Finding the strain along [1-100] under uniaxial stress that gives SiGe2Pb (R3m) the wanted density

Using PET-OMat-S in UPET, we look for the strain along [1-100] under uniaxial stress at which the density of SiGe2Pb (R3m) equals 5.87 g/cm³ to within 0.01 g/cm³. Keep in mind that calculations are available only at -3, -2, -1 and 0 %, so the answer has to be one of these settings.

We start at 0 % and obtain 5.79 g/cm³. So far the result is too low. Recall that stretching a crystal usually lowers its density. Following that, we try −1 % next and obtain 5.81 g/cm³. Since the last step helped but did not reach the target, we push on to −2 % and get 5.84 g/cm³. The linear estimate through the last two runs is about −3.0 %. At −3 %, the nearest setting available, the result is 5.87 g/cm³. The result lies within the tolerance, and we are done.

For reference, here are all the runs in the order they were carried out.

| strain (%) | density (g/cm³) |
|---|---|
| 0 | 5.79 |
| −1 | 5.81 |
| −2 | 5.84 |
| −3 | 5.87 |